# Adjusting biaxial strain in the (100) plane to reach a target volume per atom for HfTaMoSi6 (P2)

This section describes a search for the biaxial strain in the (100) plane at which the calculated volume per atom of HfTaMoSi6 (P2) equals 15.26 Å³ within 0.03 Å³. All runs used SevenNet-0 as implemented in SevenNet. Runs are available at 0, +1.2, +2.4 and +3.6 % and at no other settings.

Starting at 0 %, we obtain 14.72 Å³. Because stretching a crystal usually gives it more volume, a result that is too low points towards +1.2 %. The calculation at that setting gives 14.89 Å³.

From the last two runs, a linear estimate puts the target at approximately +3.8 %. At +3.6 %, the closest available setting, the value is 15.25 Å³. As this falls within the tolerance, the search stops, having taken three runs in total.